# Worked example: choosing from crystals of space group C2/m by formation energy

Worked exercise: from a list of 11 crystals of space group C2/m, identify one with a formation energy of -0.645 eV/atom, give or take 0.060 eV/atom. The calculations use PBE+D4 in CP2K 2026.2 and are done one by one.

The following table lists the volume per atom of the candidates, as found in earlier calculations.

```json
[
  {"candidate": "LiPH2O2", "volume per atom (Å³)": 12.44},
  {"candidate": "Na2CO3", "volume per atom (Å³)": 11.70},
  {"candidate": "Sb2S3", "volume per atom (Å³)": 23.78},
  {"candidate": "CuBiCl4", "volume per atom (Å³)": 25.50},
  {"candidate": "Sb2Te3", "volume per atom (Å³)": 31.80},
  {"candidate": "AgBiCl4", "volume per atom (Å³)": 27.53},
  {"candidate": "Bi2TeSe2", "volume per atom (Å³)": 30.27},
  {"candidate": "NaLiCO3", "volume per atom (Å³)": 10.95},
  {"candidate": "In3Au5O4", "volume per atom (Å³)": 19.70},
  {"candidate": "Sb2Se3", "volume per atom (Å³)": 26.49},
  {"candidate": "BiSbTe2Se", "volume per atom (Å³)": 31.09}
]
```

We are guided by earlier results for crystals of space group C2/m: within this group, a larger volume per atom mostly goes with a higher formation energy. We begin with AgBiCl4, and its formation energy is found to be -0.890 eV/atom. The result is below the target. The next candidate should have a larger volume per atom, and BiSbTe2Se, at 31.09 Å³, gives -0.255 eV/atom. Drawing a straight line through the two most recent results, we expect the target near a volume per atom of 28.90 Å³. The closest remaining candidate is Bi2TeSe2, at 30.27 Å³, which yields -0.329 eV/atom. The search closes without a result. Both the rule used to choose candidates and the values computed so far point to a volume per atom in the interval from 27.53 Å³ to 30.27 Å³, and no candidate left untested lies in it. Of the crystals examined, AgBiCl4 came closest, at -0.890 eV/atom.